Selecting a crystal from sheets that contain selenium by its electron affinity

The task is to identify, among 14 sheets that contain selenium, a crystal whose electron affinity equals 4.28 eV within 0.07 eV. Calculations are performed with optB86b-vdW in VASP for one candidate at a time. The crystal structures were taken from an earlier relaxation with PBE+D3(BJ).

Values of the band gap from earlier calculations are available for all candidates and are listed below.

```
candidate                  form  band gap (eV)
SnSeS                  3 layers          0.747
GeSnSe4                2 layers          0.000
MoSeS              single layer          1.680
GaInSe2            single layer          1.587
W2SeS3                 2 layers          1.348
ZrSe3              single layer          0.260
WMoSe4                 3 layers          0.940
BiAsTe2Se          single layer          0.740
HfSe2      parallel, Se over Se          0.561
MoSe2              single layer          1.561
BiSbTeSe2          single layer          0.909
WSeS               single layer          1.792
BiSbTe2Se              2 layers          0.405
GaSe                   3 layers          1.206
```

The choice of candidate follows a trend seen in earlier results for sheets that contain selenium: where the band gap is larger, the electron affinity is mostly smaller.

The calculation for BiSbTeSe2, the first candidate, yields 4.82 eV.

To bring the value down toward the target, a crystal with a larger band gap is chosen next: W2SeS3, at 1.348 eV, which gives 4.29 eV.

With this value inside the tolerance, the crystal sought has been found, and the search ends after two runs.